Dependence of the volume per atom of Ti4CN3 (Cmmm) on biaxial strain in the (100) plane

This section determines the biaxial strain in the (100) plane at which the volume per atom of Ti4CN3 (Cmmm) equals 9.35 Å³ to within 0.01 Å³, using AM05 calculations in SIESTA 5.4.2. Calculations can be carried out only at -1, -0.5, 0, +0.5 and +1 %.

The initial run is made at 0 % and yields 9.49 Å³. The current value is too high. It is known that stretching a crystal usually gives it more volume. The search therefore moves to −1 %, which yields 9.35 Å³. Since this is within the tolerance, the search terminates here, having required two runs.